Using PBEsol in VASP, the net spin moment per atom is calculated for candidates from a set of 10 films that contain chromium, one after another, until one reaches 1.8 μB within 0.1 μB. The following table summarizes the mean nearest-neighbour distance of the candidates, as obtained in earlier calculations.

| candidate | crystal structure | film | mean nearest-neighbour distance (Å) |
|---|---|---|---|
| CrSb2(010) | Pnnm | 13.5 Å | 2.676 |
| CrB(001) | – | 9 Å, Cr at the surface | 1.934 |
| TiCrN2(110) | P4/mmm | 8.3 Å | 2.015 |
| Cr2SO3(100) | – | 9 Å, S at the surface | 1.891 |
| LiCrPBr(11-20) | P3m1 | 5.3 Å | 2.348 |
| Ti2CrN3(001) | Immm | 13.2 Å | 2.029 |
| CrSe(11-20) | NiAs type | 3.7 Å | 2.442 |
| CrFeAs2(010) | Pmc2_1 | 18.1 Å | 2.331 |
| MnCrTe2(10-10) | P-3m1 | 7.1 Å | 2.741 |
| TaCrO4(100) | Cmmm | 9.7 Å | 1.910 |

Earlier results for films that contain chromium indicate that the mean nearest-neighbour distance and the net spin moment per atom mostly rise together. Candidates with a larger mean nearest-neighbour distance are therefore expected to have a larger net spin moment per atom.

The search begins with TiCrN2(110), and the calculation gives 0.7 μB. The value falls short of the target. The next choice is MnCrTe2(10-10), which has a larger mean nearest-neighbour distance of 2.741 Å, and the calculation gives 1.8 μB. Since this result is within the tolerance of the target value, the search among the candidates is complete.